Using PBEsol in the unnamed code, I looked for the biaxial strain in the (001) plane that brings the density of SiGe5N8 (Pm) to 5.18 g/cm³, to within 0.01 g/cm³. I should say that runs are possible at -3.6, -2.4, -1.2 and 0 % and at nothing in between.

The first run was at 0 %, with a result of 4.96 g/cm³. The value so far is too low. Since stretching a crystal usually lowers its density, the next setting belongs on the side that corrects this, so I tried -1.2 %, which gives 5.03 g/cm³. Going by a straight line through the last two points, the target should be reached near -3.8 %. The nearest available setting, -3.6 %, gave 5.18 g/cm³. This result is close enough to 5.18 g/cm³, so no further runs are needed. The search took three runs in total.